### Biaxial strain in the (0001) plane needed for a chosen density in LiNbO3 (R3c)

The density of LiNbO3 (R3c) should come to 4.62 g/cm³, within 0.01 g/cm³. I search over the biaxial strain in the (0001) plane, with PBE in VASP 6.6.1. I can only run the calculation at -1.5, -0.75, 0, +0.75 and +1.5 %.

Starting point 0 %. Result: 4.52 g/cm³.

So far the result is too low. I know that stretching a crystal usually lowers its density. That points to −1.5 %, and there I got 4.62 g/cm³.

This result is within the tolerance, so no further runs are needed.